Which of 15 films that contain oxygen has an electron affinity of 4.253 eV, within 0.100 eV? The electron affinity is calculated for one candidate at a time, with PBE+rVV10L in VASP. Structure relaxation was done separately, with PBEsol. The band gap of every candidate is known from earlier calculations. Here they are.

| candidate | crystal structure | film | band gap (eV) |
|---|---|---|---|
| SiO2(001) | P4_32_12 | 8.8 Å | 3.530 |
| ScGa2InO6(10-10) | P-3m1 | 11.5 Å | 1.876 |
| GeO2(001) | rutile | 4.3 Å | 0.557 |
| Al2O3(001) | C2/m | 21.9 Å | 2.856 |
| MgZr2O5(001) | Cmcm | 15.6 Å | 3.716 |
| LiInO2(100) | I4_1/amd | 6.5 Å | 1.850 |
| Mg2ZnO3(10-10) | P-3m1 | 5.2 Å | 1.278 |
| MgGeO3(0001) | R-3 | 9.2 Å | 3.763 |
| Ca2SnO4(010) | Pbam | 9.7 Å | 2.685 |
| ZnO(10-10) | wurtzite | 5.6 Å | 1.266 |
| MgTiBi2O6(11-20) | R-3 | 11.3 Å | 1.970 |
| Cu2O(111) | Pn-3m | 9.8 Å | 0.538 |
| ZrHfO4(010) | Pc | 5.0 Å | 3.427 |
| Li2O(111) | – | 13 Å, Li at the surface | 2.866 |
| ZrGeO4(001) | I4_1/a | 7.9 Å | 3.834 |

For films that contain oxygen, earlier results help. When the band gap is larger, the electron affinity is mostly smaller. The choice follows this trend. First up: Ca2SnO4(010), with an electron affinity of 2.508 eV. This falls short. A smaller band gap should help, so ZnO(10-10) is tried. Its band gap is 1.266 eV, its result 4.554 eV. The linear estimate is a band gap of about 1.475 eV. Nearest among the rest is Mg2ZnO3(10-10), with 1.278 eV. Its result is 4.286 eV. The result matches 4.253 eV within the tolerance. The search among the crystals stops here.